**Target band gap of Be2Cd3Se4S (I-4m2): scan over biaxial strain in the (001) plane**

We searched for the biaxial strain in the (001) plane that brought the band gap of Be2Cd3Se4S (I-4m2) to 2.009 eV, within 0.010 eV, using mBJ calculations in VASP 6.6.1. Before these calculations, the structures were relaxed with HSE06. The available settings were -3, -1.5, 0, +1.5 and +3 %, and no runs were made at other values.

At 0 %, the first calculation gave 2.158 eV. The value was above the target. Since a single run gave no direction, we tried -1.5 % next, which gave 2.091 eV. From the last two runs, a linear estimate placed the target near -3.3 %. We used the closest available setting, -3 %, and obtained 2.004 eV. This was close enough to the target, and we stopped the search at that point.